Which of 11 crystals of space group P4/mmm has an elastic constant C11 of 230 GPa within 9 GPa? The elastic constant C11 is calculated with MACE-MPA-0 in MACE, one candidate at a time.

Earlier calculations give the following values of volume per atom for the candidates.

\begin{tabular}{lr}
\hline
candidate & volume per atom (Å³) \\
\hline
CaHfAl2O6 & 10.0 \\
CdFeCo2 & 13.5 \\
Sr2AlBiO6 & 13.5 \\
PdIr & 14.7 \\
ZrVCN & 10.8 \\
ZnCr6GeC2 & 11.4 \\
ZrTiC2 & 11.9 \\
Mg2HfTiO6 & 12.6 \\
BaGeSO2 & 16.9 \\
Ca2ScAuO4 & 14.1 \\
Sr2GaSbO6 & 12.9 \\
\hline
\end{tabular}

Previous results for crystals of space group P4/mmm link a larger volume per atom mostly to a lower elastic constant C11, and the choice is based on this.

We start with Sr2GaSbO6, whose elastic constant C11 comes out as 282 GPa.

This is too high, so a crystal with a larger volume per atom follows: Ca2ScAuO4 (14.1 Å³), which gives 234 GPa.

This is the crystal sought, and the search ends.